Finding the pressure that gives CaZrO3 (cubic perovskite) the maximum zone-centre phonon frequency without LO shift I want

To find the pressure at which CaZrO3 (cubic perovskite) has a maximum zone-centre phonon frequency without LO shift of 624 cm⁻¹ (within 2 cm⁻¹), I ran a series of PBEsol calculations with VASP. Only 0, 1.5, 3 and 4.5 GPa are available as settings for the runs.

Starting at 0 GPa, the calculation yields 612 cm⁻¹. The first run used the setting at the very end of the range, and its result was too low, so the search continued with the settings on the only side left, beginning with 1.5 GPa. It gave 625 cm⁻¹.

That is within the tolerance of the target, so the search stops here. For exactly 624 cm⁻¹, the interpolation between runs points to roughly 1.38 GPa.